### Finding a target formation energy among crystals that contain phosphorus

This entry searches 11 crystals that contain phosphorus for a formation energy of −0.2877 eV/atom, within 0.0300 eV/atom. Each candidate is calculated in turn with PBEsol in Quantum ESPRESSO. The mean atomic mass of each candidate is already known and listed below.

| candidate | mean atomic mass (u) |
|---|---|
| BaNaP (P-62m) | 63.76 |
| AlIn2P2N (Pm) | 55.43 |
| Ru4SbP (P4mm) | 92.84 |
| AlInSbP (Pmm2) | 73.63 |
| LiZnPO4 (I-4) | 23.90 |
| Ga3PN2 (I-4m2) | 44.69 |
| Mg3Sb2As2P2 (P-42m) | 58.69 |
| AlB2P2N (Imm2) | 20.76 |
| Al3Ga2InP5N (Cm) | 42.01 |
| Ga4InAs4P (I-4) | 72.44 |
| VP2 (C2/m) | 37.63 |

Earlier data on crystals that contain phosphorus link the mean atomic mass to the formation energy. A higher mean atomic mass there mostly means a higher formation energy. This directs the search.

LiZnPO4 is calculated first. It gives −2.1985 eV/atom.

The result is below the target. The next candidate should have a higher mean atomic mass. Ru4SbP, at 92.84 u, gives 0.0082 eV/atom.

Above the target. The search turns to AlInSbP, whose mean atomic mass is 73.63 u, a lower value. Its result is −0.1796 eV/atom.

A linear estimate from the last two results gives a mean atomic mass of about 62.57 u. The closest remaining candidate is BaNaP, at 63.76 u. The result is −0.7967 eV/atom.

The last two points, joined by a straight line, reach the target near a mean atomic mass of 71.90 u. Ga4InAs4P is the nearest candidate left (72.44 u). It gives −0.2972 eV/atom.

This crystal is the match. The search took five runs.